Goal for TiGeO4 (P2_1/c): find the strain along [100] under uniaxial stress at which its band gap reaches 1.670 eV, within 0.009 eV. We calculate this with PBEsol in Quantum ESPRESSO. The available settings are limited to -4.5, -3, -1.5 and 0 %, and the answer must be sought among these.

First run at 0 %: 1.480 eV.

Since the first run already used an extreme setting and its value was too low, the search can only move one way. -1.5 % is next and gives 1.521 eV.

Good direction, too small a step. Going further to -3 % gives 1.583 eV.

From a straight line through the two latest results, the target should be near -5.1 %. At -4.5 %, the closest option, the result is 1.669 eV.

This falls within the tolerance of the target, and the search ends after four runs.